Given 15 crystals of space group P3m1 that contain boron, we look for one whose minimum optical phonon frequency equals 155.89 cm⁻¹ within 5.00 cm⁻¹, calculating candidates one by one with PET-OMat-S in UPET. From earlier calculations, the candidates have the following bulk modulus:

| candidate | bulk modulus (GPa) |
|---|---|
| Al2B2PN3 | 190 |
| GaBPN | 148 |
| GaIn2BBi4 | 36 |
| Al3B3PN5 | 211 |
| InBPN | 122 |
| AlGaBAs3 | 75 |
| AlBPN | 155 |
| B4PN3 | 259 |
| AlB2Sb2As | 83 |
| Al3BSbP3 | 76 |
| Al2BAs2P | 84 |
| WMoB | 261 |
| AlB2PN2 | 195 |
| AlGa2B3N6 | 235 |
| B3SbAsP | 122 |

The choice is guided by a trend seen in earlier results for crystals of space group P3m1 that contain boron: a higher bulk modulus mostly comes with a higher minimum optical phonon frequency.

1. For Al3B3PN5, the first candidate, the calculation gives 89.51 cm⁻¹.
2. The result is below target, so a higher bulk modulus is called for. WMoB has 261 GPa and comes out at 156.88 cm⁻¹.

Since this agrees with the target 155.89 cm⁻¹, the crystal sought has been found.